Task for Cr (bcc): tune the share of Cr replaced by Mo until the Debye temperature hits 402 K, within 4 K. All runs use PET-OMAD-S in UPET. The setup allows runs at 0, 25, 50, 75 and 100 % and at no other settings.

Starting point 50 %. Result: 442 K.

The result lies above the target. To find out which way to go, we run at 0 % and get 517 K.

We fit a straight line to the last two runs, which hits the target near 77 %. The run at 75 %, closest to that, gives 412 K.

Right direction, too short a step. The next run at 100 % gives 401 K.

This is within the tolerance, so the search stops here.